How pressure controls the electronic permittivity of Al3As2P (P3m1)

We look for the pressure that gives Al3As2P (P3m1) an electronic permittivity of 9.057, to within 0.008. Each run is a PBEsol calculation in VASP. Each run must use one of the listed settings. These are 0, 1, 2, 3 and 4 GPa.

First try: 4 GPa. This gives 8.944. At the end of the range, the first run gave a value that is too low. That leaves settings on one side only. Next is 2 GPa, which gives 9.014. Draw a straight line through the last two results. It hits the target at about 0.8 GPa. We run the nearest setting, 1 GPa, and get 9.057. The result matches 9.057 within the tolerance. We stop here.